This brief looks for the biaxial strain in the (001) plane at which Cu2ZnSnS4 (I-42m) has a mean nearest-neighbour distance of 2.3387 Å, to within 0.0007 Å. The calculations use PBE and are run with VASP. For reference, the available settings are -0.8, 0, +0.8 and +1.6 %, and no others.

The first run, at 0 %, gives 2.3430 Å.

A value that is too high calls for a change of setting, and stretching a crystal usually moves its atoms apart. The next choice is −0.8 %, with a result of 2.3384 Å. The result meets the target within the tolerance, which ends the search after two runs.